We want to find the share of Ge replaced by C at which Si8Ge3Sn (Cm) has a density of 3.107 g/cm³, to within 0.020 g/cm³. The calculations use r2SCAN in the unnamed code. Calculations can be done at 0, 33.3, 66.7 and 100 % and at no other settings.

We start at 66.7 % and get 3.469 g/cm³. Too high so far. A second run at 33.3 %, to learn the direction, gives 3.527 g/cm³. Wrong direction. Going to the other side, at 100 %, we get 3.105 g/cm³. This lands close enough to 3.107 g/cm³, and we stop. Interpolated between the runs, the setting for exactly 3.107 g/cm³ comes out near 99.8 %.